Of 8 crystals of space group P-42m that contain phosphorus, the one whose band gap equals 1.4 eV to within 0.1 eV is to be identified. Calculations are done singly, with PBE using Quantum ESPRESSO 7.5.

The following table gives the known mean atomic mass of each candidate.

```
candidate  mean atomic mass (u)
Cd3Cu3P4                  65.18
Zn3Cd3P4                  65.73
Al4Sb2AsP                 57.17
In4Sb2AsP                101.09
Al2GaInP4                 45.30
Mg3Cd3P4                  53.40
B4Sb2AsP                  49.08
Ga4Sb2AsP                 78.54
```

For crystals of space group P-42m that contain phosphorus, previous results indicate that the band gap is mostly smaller when the mean atomic mass is higher. This is used to order the candidates.

First, Ga4Sb2AsP was calculated, giving 0.0 eV. The value lies below the target. The next calculation was for B4Sb2AsP, which has a lower mean atomic mass (49.08 u), and the result was 0.8 eV. The result falls short of the target. The next candidate is therefore Al2GaInP4, whose mean atomic mass is lower at 45.30 u. Its result was 1.4 eV. The result matches the target of 1.4 eV, so this is the crystal that was looked for. The search took three runs.